# Searching films with (100) faces that contain oxygen for a target electron affinity

Here the task is to find, among 16 films with (100) faces that contain oxygen, a crystal with an electron affinity of 2.81 eV, within 0.10 eV. The electron affinity is calculated in VASP with PBEsol, candidate by candidate. The crystal structures had been relaxed beforehand with PBE.

Earlier calculations give the band gap of each candidate, as listed below.

```
candidate        crystal structure    film  band gap (eV)
KLaTi2O6(100)                I-42m  11.1 Å          2.323
TiSiO4(100)                   Cmmm   6.3 Å          3.031
ScInO3(100)                   C2/m   5.8 Å          2.567
Al2O3(100)                    C2/m  17.4 Å          4.115
TiO2(100)                     C2/m  17.6 Å          2.704
ZrGeO4(100)                   Cmmm   6.6 Å          1.595
Sr2RuMoO6(100)                I4/m  11.2 Å          0.151
SiO2(100)                   Pna2_1   5.1 Å          5.587
Lu2Si3N4O3(100)            P-42_1m   7.6 Å          1.241
HfSnO4(100)                P-42_1m   4.8 Å          2.242
Sr2MgB2O6(100)                C2/m  12.0 Å          3.364
ZrO2(100)                 P4_2/nmc   7.2 Å          3.493
SrHfO3(100)                 I4/mcm  11.6 Å          3.784
ScPO4(100)                     I-4  14.3 Å          2.837
Mg2Ti3O8(100)                 C2/m   4.9 Å          2.766
LiSiNO(100)                 Pca2_1  13.1 Å          3.561
```

Since earlier results for films with (100) faces that contain oxygen mostly pair a larger band gap with a smaller electron affinity, the candidates are chosen accordingly.

The search starts with ScPO4(100), which gives 4.02 eV.

This is too high, so a crystal with a larger band gap comes next: Al2O3(100), with a band gap of 4.115 eV. It gives 2.77 eV.

This crystal meets the target, and the search ends after two runs.